Strain along [010] under uniaxial stress and the transverse strain of Ni3Sn4 (C2/m)

At which strain along [010] under uniaxial stress does the transverse strain of Ni3Sn4 (C2/m) reach −0.34 %, within 0.03 %? Calculations with PBE in VASP answer this. We can compute results at -1, -0.5, +0.5 and +1 %, and at no other setting.

A first run at −1 % gives 0.36 %. A value that is too high calls for a change of setting. Since a crystal that is stretched in one direction usually shrinks across it, the change went toward −0.5 %. This gave 0.18 %. Drawing a straight line through the last two results gives about +0.94 %. The run at +1 %, the nearest setting, yields −0.33 %. This is within the tolerance, and the search ends.